This entry records a search among 12 crystals that contain oxygen for one with an effective hole mass of 0.562 mₑ, within 0.040 mₑ. Candidates are calculated one after another with PBEsol, using PySCF. The candidates and their minimum direct gap, taken from earlier calculations, are shown below.

\begin{tabular}{lrr}
\hline
candidate & structure & minimum direct gap (eV) \\
\hline
YNbO4 & P-4m2 & 2.1 \\
LuTaO4 & P-4m2 & 2.6 \\
ZrTiPb2O6 & Amm2 & 2.1 \\
TiO2 & fluorite & 1.8 \\
LaLuO3 & P3m1 & 4.3 \\
LaTaO4 & P-4m2 & 2.5 \\
TiSnPb2O6 & P4/mmm & 1.7 \\
HfTiPb2O6 & R3m & 2.7 \\
ScTaO4 & P-4m2 & 2.9 \\
KLaTi2O6 & Fm-3m & 1.7 \\
ZrTiPb2O6 & P4/mmm & 1.6 \\
TiPbSeO2 & P4mm & 1.2 \\
\hline
\end{tabular}

For crystals that contain oxygen, previous results suggest that the effective hole mass is mostly larger when the minimum direct gap is larger, and the candidates are chosen with this in mind.

Starting with ZrTiPb2O6 (P4/mmm), the result is 0.415 mₑ. Too low, so TiSnPb2O6 is chosen next for its larger minimum direct gap of 1.7 eV. Its result is 0.450 mₑ. Since this lies below the target, the next candidate is TiO2, with a larger minimum direct gap of 1.8 eV. It gives 0.565 mₑ. This is the crystal being sought, so the search ends here.